Finding the pressure that gives ScTaSn2O6 (Fm-3m) a chosen volume per atom

Suppose we need the volume per atom of ScTaSn2O6 (Fm-3m) to be 13.16 Å³, to within 0.07 Å³. At which pressure does that happen? Calculations with LAK in VASP can tell us. In this tutorial, the only settings we can run are 0, 5, 10 and 20 GPa.

At 10 GPa, the first run comes out at 13.03 Å³.

So far the value is too low. Since pressure lowers the volume per atom, the next setting should lie on the side this points to, so we try 5 GPa. It gives 13.36 Å³. No setting gives a result within the tolerance. The two neighbours 5 GPa and 10 GPa have results on either side of the target of 13.16 Å³, and 10 GPa is the closer of them with 13.03 Å³. A straight line between the two results would meet the target at about 8.0 GPa.